Among 12 crystals that contain silicon, a crystal with a bulk modulus of 129.31 GPa within 7.00 GPa is sought. The bulk modulus is obtained for one candidate after another from LDA calculations in CP2K 2026.2. Values of the volume per atom from earlier calculations are available for all candidates and are tabulated below.

```json
[
  {"candidate": "Si3Ge", "structure": "P2/m", "volume per atom (Å³)": 20.07},
  {"candidate": "MoSiGe", "structure": "I4mm", "volume per atom (Å³)": 13.80},
  {"candidate": "ZnSiN2", "structure": "P3m1", "volume per atom (Å³)": 10.21},
  {"candidate": "TiSi", "structure": "rock salt", "volume per atom (Å³)": 15.53},
  {"candidate": "Si5Sn2Pb", "structure": "P-42m", "volume per atom (Å³)": 24.50},
  {"candidate": "SiGe4Sn3", "structure": "P-43m", "volume per atom (Å³)": 25.39},
  {"candidate": "SiS2", "structure": "P3_221", "volume per atom (Å³)": 20.19},
  {"candidate": "SiGe", "structure": "rock salt", "volume per atom (Å³)": 17.01},
  {"candidate": "CoSi", "structure": "P2_13", "volume per atom (Å³)": 10.30},
  {"candidate": "Si3Ge3N8", "structure": "R3", "volume per atom (Å³)": 10.13},
  {"candidate": "SiGe2Sn", "structure": "P-4m2", "volume per atom (Å³)": 23.67},
  {"candidate": "Si3Sn", "structure": "Cmcm", "volume per atom (Å³)": 22.53}
]
```

Within crystals that contain silicon, earlier results show a lower bulk modulus for most of those with a larger volume per atom. This serves as a guide in choosing among the candidates. Starting with Si3Sn, the calculation yields a bulk modulus of 79.76 GPa. To raise the result, the next crystal has a smaller volume per atom: Si3Ge, at 20.07 Å³. Its calculation gives 91.44 GPa. The linear estimate based on the last two results corresponds to a volume per atom of approximately 12.09 Å³. The next candidate is therefore MoSiGe, with 13.80 Å³, which gives 203.75 GPa. Using a linear estimate from the last two results, the target corresponds to a volume per atom of about 17.96 Å³. SiGe is closest with 17.01 Å³, and its calculation yields 93.77 GPa. A straight line through the last two results puts the target at a volume per atom of about 15.97 Å³. Of the remaining candidates, TiSi comes nearest (15.53 Å³), and it gives 130.41 GPa. The search is therefore complete, with this crystal as the result after five runs.